For MgAl3 (Cmmm), the density depends on the biaxial strain in the (001) plane. We look for the setting that gives 2.46 g/cm³, within 0.01 g/cm³, using PBE+D4 in CP2K. Only a fixed set of settings can be run: -3, -1.5, 0, +1.5 and +3 %.

Our first run is at +1.5 %. It yields 2.49 g/cm³.
Here the result is too high. Since stretching a crystal usually lowers its density, we can tell where to look rather than guess. The next run uses +3 %, and it yields 2.46 g/cm³.
This is within the tolerance of the target, so the search ends after two runs.